At which biaxial strain in the (0001) plane does the density of GeSn (R-3m) come to 5.28 g/cm³, within 0.02 g/cm³? We answer this with MACE-MPA-0 runs in MACE 0.3.16. We can run the calculations only at -1.5, 0, +1.5 and +3 %.

We begin with 0 %, which yields 5.49 g/cm³. So far the value is too high, and stretching a crystal usually lowers its density. This points to +1.5 % as the next setting. It gives 5.38 g/cm³. From the last two runs a straight line gives roughly +2.9 %. We take +3 % as the nearest setting. Result: 5.28 g/cm³. The value is close enough to 5.28 g/cm³, so the search closes after three runs.